Calculations with LDA in VASP are used to identify which of 11 crystals of space group Imm2 reaches a minimum direct gap of 3.14 eV, within 0.10 eV. The candidates are treated one at a time. The geometries were not optimised in these calculations but taken from an earlier relaxation with PBE.

The mean atomic mass is already known for each candidate and is listed in the following table.

| candidate | mean atomic mass (u) |
|---|---|
| Zr3Hf3N8 | 66 |
| Al7As6P | 48 |
| ZnCd4Se5 | 91 |
| Hf3Ti3N8 | 57 |
| ZnCd4S5 | 68 |
| Zn5TeSe3S | 72 |
| NbAlO4 | 31 |
| Si4GeSn | 51 |
| Si5Ge | 36 |
| ZnCd4Te5 | 115 |
| AlB2N3 | 15 |

For crystals of space group Imm2, earlier work suggests a general tendency: where the mean atomic mass is higher, the minimum direct gap is mostly smaller. The search makes use of this.

Calculated first, ZnCd4Se5 has a minimum direct gap of 0.31 eV. Since the value is too low, the next candidate should have a lower mean atomic mass. AlB2N3, with 15 u, gives 3.15 eV. The result identifies this crystal as the one sought, which concludes the search.